We want the volume per atom of Hf2Ta3V2C7 (R3m) to come to 11.005 Å³, within 0.020 Å³, and ask which biaxial strain in the (0001) plane achieves this. The answer comes from PBEsol calculations in VASP. Only the settings -1.2, 0, +1.2 and +2.4 % are open to calculation, and no values in between can be tried.

The search opens with a run at 0 %, which gives 10.679 Å³. So far the value is too low. Physics gives a clear hint here: stretching a crystal usually gives it more volume. Following that hint, we move to +1.2 % and obtain 10.847 Å³. The last two points, joined by a straight line, reach the target at about +2.3 %. At +2.4 %, the nearest setting, the result is 11.016 Å³. This is within the tolerance, and the search ends here after three runs.

The following table summarizes each run described so far, keeping the order in which they were made.

| strain (%) | volume per atom (Å³) |
|---|---|
| 0 | 10.679 |
| 1.2 | 10.847 |
| 2.4 | 11.016 |